The question is which pressure gives Cd2SnO4 (Pbam) a minimum direct gap of 0.67 eV, to within 0.01 eV. I answered it with PBEsol calculations in the unnamed plane-wave code. Runs are only available at -2, 0, 1.5, 3 and 7.5 GPa.

First run at 0 GPa, result 0.50 eV. Too low. With one point the direction is unclear, so a second run at 3 GPa gives 0.57 eV. A straight line through the last two runs reaches the target at about 7.3 GPa. The nearest available setting is 7.5 GPa, which gives 0.67 eV. Close enough to 0.67 eV, so that ends the search after three runs.